This page records a search for the biaxial strain in the (0001) plane that gives HfSnSe2S2 (P3m1) an in-plane stress of -5.175 GPa, within 0.400 GPa. All runs were made with PBE+D3(BJ) in the unnamed plane-wave code. No settings other than -3, -1.5, +1.5 and +3 % are accessible for the runs.

At +3 %, a value of 3.856 GPa is found in the first run. It is known that more stretching needs more tensile stress. With the current value too high, the search was therefore moved to +1.5 %, which gave 2.051 GPa. Linear estimation from the last two runs points to about -4.5 %, so -3 % is used as the nearest setting. This yields -4.955 GPa. The result lies close enough to the target, and no further runs are needed. In total, three runs were made.

The table below lists every run described above, in the order in which it was performed.

```
strain (%)  in-plane stress (GPa)
3                           3.856
1.5                         2.051
-3                         -4.955
```